Adjustment of share of Ti replaced by Hf to obtain a prescribed mean nearest-neighbour distance for TiTe (WC type)

For TiTe (WC type), the share of Ti replaced by Hf is varied until the mean nearest-neighbour distance comes within 0.01 Å of 2.84 Å, with each setting calculated in the unnamed plane-wave code at the r2SCAN level. Only the settings 0, 33.3, 50, 83.3 and 100 % are available for runs.

A first calculation at 0 % yields 2.79 Å. Because the first run was placed at the end of the available range and its value was too low, the search is restricted to the settings on one side. The next run uses 50 %, and 2.84 Å is obtained. This result is accepted as within the tolerance, and the search is concluded.